Using the unnamed code with HSE06, runs at several settings were made to find the pressure at which the density of CdCu2SiSe2S2 (Fmm2) is 4.888 g/cm³, within 0.007 g/cm³. Only the settings 0, 0.5, 1 and 2 GPa were available for the runs.

The first run, at 0.5 GPa, gives 4.869 g/cm³.

Physics gives a clear hint here: pressure raises the density. With the value too low, the next setting to try was 2 GPa, and it produced 4.970 g/cm³.

The last two runs give a straight line that meets the target at roughly 0.78 GPa, and the run at the closest available setting, 1 GPa, gives 4.904 g/cm³.

Neither 0.5 GPa nor 1 GPa meets the tolerance, although the target of 4.888 g/cm³ lies between their results and the two settings are neighbours. The closest result is 4.904 g/cm³, from 1 GPa. Drawing a straight line between both results gives about 0.77 GPa for the target.

The table below lists all of the runs described above, in the order in which they were carried out.

```
pressure (GPa)  density (g/cm³)
0.5                       4.869
2                         4.970
1                         4.904
```